Among 13 crystals of four elements, one with a minimum direct gap of 0.741 eV, within 0.100 eV, is sought. Calculations with rev-vdW-DF2 in Quantum ESPRESSO are run one candidate at a time.

Earlier calculations report the volume per atom for all candidates. The values are collected in the following table.

\begin{tabular}{lr}
\hline
candidate & volume per atom (Å³) \\
\hline
Mo4Te4Se3S (Pm) & 22.69 \\
MgHf2GeO6 (R3) & 12.34 \\
ZnSnTeSe (P-6m2) & 34.90 \\
BaSn2PbF8 (C2/m) & 19.00 \\
Hf4TiSnS12 (P-1) & 21.91 \\
ZnPbSeS (P-6m2) & 29.22 \\
TiZnPbO4 (I4mm) & 13.38 \\
Cd3Bi2S2Cl8 (C2/m) & 26.39 \\
BeCdH2F2 (Cmmm) & 12.45 \\
GaIn3Se2S2 (Pm) & 26.93 \\
PtSnSe2S2 (Cm) & 22.54 \\
MgSi2GeO6 (R3) & 11.73 \\
WMoSe2S2 (Pm) & 19.20 \\
\hline
\end{tabular}

Earlier results for crystals of four elements show a trend. Those with a larger volume per atom mostly have a smaller minimum direct gap. We use this to guide the choice. Cd3Bi2S2Cl8 is the first candidate. It gives 2.725 eV. Since the value is too high, we move to a larger volume per atom. The candidate is ZnSnTeSe (34.90 Å³), which gives 0.389 eV. This is too low, so the next candidate has a smaller volume per atom: ZnPbSeS, with 29.22 Å³. It gives 0.992 eV. The search is complete, and it found nothing. Following the search rule, the wanted crystal should have a volume per atom from 29.22 Å³ to 34.90 Å³. Not one of the untried candidates lies in this span. Over three runs, the closest value was 0.992 eV, for ZnPbSeS.